### Finding the share of Co replaced by Mn that gives Fe4Co3Pt (P4/mmm) the wanted formation energy

Question: at which share of Co replaced by Mn does Fe4Co3Pt (P4/mmm) reach a formation energy of -0.02 eV/atom, to within 0.01 eV/atom? The answer comes from PBE calculations run in SIESTA. The available runs cover 0, 33.3, 66.7 and 100 %, and nothing in between or beyond.

The search begins at 100 %, with a result of 0.08 eV/atom. An extreme setting was tried first. The value there is too high. Only one direction is left open. Setting 66.7 % is run next. It yields 0.03 eV/atom. The last two points, joined by a straight line, hit the target at about 33 %. At 33.3 %, the nearest setting on offer, the result is -0.03 eV/atom. That counts as a match for the target, and the search ends here after three runs.